We ask at which pressure the lattice parameter a of Ga2InP3 (Imm2) reaches 3.90 Å, within 0.01 Å. PBEsol calculations in VASP answer this. Calculations are available only at 0, 2, 4 and 8 GPa.

At 4 GPa, the result is 3.87 Å. Because pressure usually shortens the lattice parameters, a result that is too low points to 2 GPa. That setting gives 3.90 Å. This value is close enough to 3.90 Å. The search is complete after two runs.